In this section, 11 crystals that contain sulfur were searched for one with a minimum direct gap of 1.111 eV to within 0.100 eV. The runs were made one after another with PBE0 in VASP 6.6.1. Before these calculations, the structures had been relaxed with a different method, PBEsol.

The mean atomic mass of each candidate was already known and is listed in the following table.

```
candidate          mean atomic mass (u)
MgZnCd2S4 (P3m1)                     55
ZnHgS2 (P3m1)                        83
MgCd2SeS2 (P3m1)                     65
MgS (zinc blende)                    28
HgS (P6_3mc)                        116
Mg2TeS (P3m1)                        52
CdZnS2 (P-4m2)                       60
CdHgS2 (P3m1)                        94
Ag3PS4 (Pmn2_1)                      60
LiCdPS4 (I-4)                        40
Cd2HgSeS2 (P3m1)                     95
```

The selection was guided by earlier results for crystals that contain sulfur, in which the minimum direct gap was mostly smaller where the mean atomic mass was higher. The search began with LiCdPS4, which gave 5.043 eV. The result exceeded the target, and a candidate with a higher mean atomic mass was chosen, HgS at 116 u. This gave 1.164 eV. The crystal examined last was accordingly the one being looked for.